My question here is simple: what biaxial strain in the (110) plane brings the band gap of SrTiO3 (P4/mbm) to 3.944 eV, give or take 0.001 eV? To find out, I ran GLLB-SC calculations in GPAW. Before these calculations, I had relaxed the crystal structures with PBEsol. The settings available to me were limited to -1.6, -0.8, 0, +0.8 and +1.6 %.

At 0 %, the result is 3.936 eV.

That is too low, and one run does not tell me which way to go, so I tried -0.8 % next. It gives 3.944 eV. That result lies within the tolerance, so two runs were all it took.